### Screening crystals of two elements for a desired transverse speed of sound

Among 11 crystals of two elements, one with a transverse speed of sound of 3.292 km/s within 0.080 km/s is sought. Candidates are calculated one after the other with PBEsol using SIESTA.

The table below gives the mean atomic mass of the candidates, known before the search begins.

| candidate | mean atomic mass (u) |
|---|---|
| NbZn3 (Cu3Au type) | 72.26 |
| VMn (CsCl type) | 52.94 |
| Cu3Pt (Cu3Au type) | 96.43 |
| ZrO2 (P4_2/nmc) | 41.07 |
| YAu (CsCl type) | 142.94 |
| CdO (wurtzite) | 64.20 |
| ZnTe (P6_422) | 96.49 |
| LiAg7 (Fm-3m) | 95.25 |
| SiSn (zinc blende) | 73.40 |
| Li3As (P6_3/mmc) | 23.94 |
| NiSi2 (fluorite) | 38.29 |

Among crystals of two elements, a higher mean atomic mass has generally been found to accompany a lower transverse speed of sound in earlier results. The selection of candidates is guided accordingly.

1. For VMn, the first crystal considered, the transverse speed of sound comes out as 4.223 km/s.
2. The result is above the target, which points to a crystal with a higher mean atomic mass. For LiAg7, with a mean atomic mass of 95.25 u, the value obtained is 1.929 km/s.
3. A linear estimate from the last two results puts the target near a mean atomic mass of 70.11 u. The closest remaining candidate is NbZn3 (72.26 u), which yields 3.244 km/s.

With this result, the crystal sought has been found, the target of 3.292 km/s having been met after three runs.